The task is to find the strain along [0001] under uniaxial stress that brings the density of AlInAs2 (P3m1) to 4.72 g/cm³, within 0.01 g/cm³. Each run is a calculation with PBEsol in VASP. The calculations are limited to the settings 0, +1.2, +2.4 and +3.6 %.

A first calculation at 0 % yields 4.76 g/cm³. The value so far is too high. We know that stretching a crystal usually lowers its density. This tells us which side to search. The next setting is +1.2 %, and it gives 4.72 g/cm³. The result agrees with the target 4.72 g/cm³ within the tolerance. We stop after two runs.